**A target basal-plane lattice thermal conductivity at 300 K among crystals that contain lutetium**

For 11 crystals that contain lutetium, the basal-plane lattice thermal conductivity at 300 K is calculated with PBEsol in VASP, candidate by candidate, until one reaches 3.60 W/(m K) within 0.40 W/(m K). The table below collects the transverse speed of sound of all candidates, as obtained in earlier calculations.

```
candidate           transverse speed of sound (km/s)
LuBi2BrO4 (P4/mmm)                              2.18
LuBi2IO4 (P4/mmm)                               2.18
LuYO3 (P3m1)                                    2.49
Lu2InN3 (P-3m1)                                 3.19
LuPO4 (I4_1/amd)                                3.33
RbLuS2 (R-3m)                                   2.41
LaLuO3 (P-6m2)                                  2.53
LuScInN3 (I4mm)                                 3.86
RbLuSe2 (R-3m)                                  2.05
RbLuTe2 (R-3m)                                  1.75
LuBi2ClO4 (P4/mmm)                              2.17
```

Earlier results for crystals that contain lutetium show that those with a higher transverse speed of sound mostly have a higher basal-plane lattice thermal conductivity at 300 K. The search uses this to choose the next candidate.

1. Calculation of LuPO4 comes first and gives 13.29 W/(m K).
2. The result lies above the target. Next is RbLuTe2, whose transverse speed of sound of 1.75 km/s is lower, and the calculation gives 2.43 W/(m K).
3. From the last two results, a linear estimate puts the target at about 1.92 km/s in transverse speed of sound. Among those left, RbLuSe2 is nearest at 2.05 km/s, and its result is 3.39 W/(m K).

With this value inside the tolerance, the crystal is the one sought, and the workflow finishes after three runs.